This example searches 11 crystals that contain tin for a shear modulus of 129 GPa, within 5 GPa. Using SevenNet 0.13.0 with SevenNet-l3i5+D3(BJ), we calculate the candidates one by one.

The following table shows the formation energy of the candidates, as found in earlier calculations.

| candidate | formation energy (eV/atom) |
|---|---|
| Sn2Se3S (Cm) | −0.4104 |
| GeSnO4 (Cmmm) | −1.6864 |
| PtSnSe2S2 (Pm) | −0.4253 |
| Si2GeSnO8 (Cmm2) | −2.1471 |
| ZnSn2O3 (Cmm2) | −1.2331 |
| Cu2GeSnO6 (R3) | −1.1386 |
| ZrHfSn2O8 (C222) | −2.5360 |
| SiGe2SnO8 (P-1) | −1.9177 |
| NaYSn2O6 (P4/mmm) | −2.0886 |
| WSnS4 (P-6m2) | −0.5333 |
| Si4GeSnN8 (Pm) | −0.7629 |

Earlier results for crystals that contain tin show that those with a higher formation energy mostly have a lower shear modulus, and this guides the choice of candidates.

1. The first candidate is PtSnSe2S2, with a shear modulus of 22 GPa.
2. That is too low, so the next candidate should have a lower formation energy: Si2GeSnO8, at −2.1471 eV/atom. It gives 139 GPa.
3. A straight line through the last two results puts the target at a formation energy of about −1.9999 eV/atom. Of the remaining candidates, SiGe2SnO8 comes nearest, with −1.9177 eV/atom, and gives 129 GPa.

With this result the search ends: this crystal is the one that was looked for.